## Finding the strain along [100] under uniaxial stress that gives Ta3NbO10 (Amm2) the wanted minimum direct gap

The goal is a minimum direct gap of 2.67 eV for Ta3NbO10 (Amm2), within 0.01 eV. We change the strain along [100] under uniaxial stress and calculate the minimum direct gap with PBEsol, using VASP. Only the settings 0, +0.5, +1 and +1.5 % can be used for the runs.

Run 1 is at 0 %. We get 2.74 eV.
The result of the first run, at an end setting, is too high. This leaves settings on one side only. So +0.5 % is the next choice. It gives 2.70 eV.
We draw a straight line through the last two results. It meets the target at about +0.88 %. We run at +1 %, the closest setting we have, and get 2.67 eV.
That meets the target of 2.67 eV. No more runs are needed.